# The minimum direct gap of MgPbTeSe (P3m1) as a function of pressure

For MgPbTeSe (P3m1), we seek the pressure giving a minimum direct gap of 1.124 eV, with a tolerance of 0.020 eV, from LDA calculations carried out in CP2K. Calculations are available only at 0, 1.5, 3 and 4.5 GPa.

The calculation at 3 GPa, the starting point, gives 0.980 eV.
With the value too low and only one point available, the direction is unclear. A second run at 0 GPa gives 1.310 eV.
Drawing a straight line through the last two results gives about 1.7 GPa for the target. At 1.5 GPa, the nearest setting available, the result is 1.129 eV.
The target of 1.124 eV is thus met within the tolerance, and the search stops here.

The table below lists every run described above, in chronological order.

```
pressure (GPa)	minimum direct gap (eV)
3	0.980
0	1.310
1.5	1.129
```